The target is a mean nearest-neighbour distance of 2.5200 Å for TaNb3P4 (Pmm2), with a tolerance of 0.0020 Å. The biaxial strain in the (010) plane is varied between runs, each calculated with r2SCAN in VASP. At settings other than -1.2, 0, +1.2 and +2.4 %, no runs could be done.

The calculation at 0 % serves as a starting point and gives 2.5342 Å.

It is known that stretching a crystal usually moves its atoms apart. With the current value too high, the search therefore moves to -1.2 %, where the result is 2.5200 Å. This result is close enough to the target of 2.5200 Å, so the search stops here, after two runs in total.